We look for the isotropic strain that brings the pressure of Nb (bcc) to -12.2 GPa, allowing a deviation of 0.8 GPa. The runs are PBEsol calculations carried out in the unnamed plane-wave code. Here the available settings are -3, -2.5, -2, -1.5, -1, -0.5, +0.5, +1, +1.5, +2, +2.5 and +3 %, and results exist for no others.

We begin at -1.5 % and obtain 8.9 GPa.

The result up to now is too high. It is known that compressing the lattice raises the pressure, so the setting should be changed in that sense, and we therefore try -1 %, obtaining 5.8 GPa.

A linear estimate based on the last two runs gives about +1.90 %. The nearest possible setting, +2 %, yields -9.6 GPa.

On a straight line through the last two points, the target lies at about +2.51 %. The closest setting we can use is +2.5 %, and there the result is -11.7 GPa.

That is the answer: +2.5 %, with a value of -11.7 GPa, meets the target of -12.2 GPa, found after four runs.